Among 13 crystals of four elements, one with a band gap of 6.33 eV, within 0.20 eV, was sought. Candidates were calculated one after another with G0W0@r2SCAN in VASP. The geometries came from an earlier relaxation with HSE06.

Known values of the mean atomic mass for the candidates were as follows.

| candidate | mean atomic mass (u) |
|---|---|
| La2ScInO6 (P2_1/c) | 53.4 |
| LaScAu2O4 (C2/m) | 80.2 |
| BaHfAl2O6 (R32) | 46.6 |
| AlB3As2P2 (Fmm2) | 33.9 |
| ScInB2O6 (R-3) | 27.7 |
| Sc3In3WO12 (R3) | 45.0 |
| Ti4NiPt3Ge4 (P-43m) | 93.8 |
| Ca2HfTiO6 (P4/mmm) | 40.3 |
| Cd4SiSnO8 (P2/m) | 51.7 |
| CuBSeS (I2_12_12_1) | 46.3 |
| Cd4TeSeS2 (Cm) | 90.0 |
| ScGaB2O6 (R-3) | 23.2 |
| Al2Ag2TeSe3 (C2) | 79.3 |

The search drew on earlier results for crystals of four elements, in which a higher mean atomic mass mostly coincided with a smaller band gap. The first candidate was LaScAu2O4, with a calculated band gap of 3.58 eV. The result lay below the target. The next candidate, BaHfAl2O6, had a lower mean atomic mass (46.6 u) and gave 5.08 eV. Since the value fell short of the target, AlB3As2P2 was chosen for its lower mean atomic mass of 33.9 u. Its result was 1.41 eV. The rule of thumb failed for AlB3As2P2, whose result lay further from the target. The mean atomic mass was therefore not the whole story, and the search proceeded. Since the value fell short of the target, ScGaB2O6 was chosen for its lower mean atomic mass of 23.2 u. Its result was 7.49 eV. From the last two points, a straight line gave about 25.2 u for the mean atomic mass at the target. ScInB2O6, with 27.7 u, was nearest among those left and gave 6.45 eV. The match was found here, after five runs.